# Locating the pressure that yields the required band gap in SrGeO3 (cubic perovskite)

To find the pressure giving SrGeO3 (cubic perovskite) a band gap of 0.3 eV (tolerance 0.1 eV), a series of PBEsol calculations was carried out in Quantum ESPRESSO. The settings open to calculation are limited to 0, 5, 10 and 15 GPa.

A first run at 5 GPa yields 0.6 eV. As the result is too high and the direction is not yet known, a further run is made at 15 GPa. This gives 1.2 eV. The last two runs, joined by a straight line, reach the target at approximately 0.0 GPa. The next run is therefore at 0 GPa, which gives 0.3 eV. This lies within the tolerance, so the search ends here.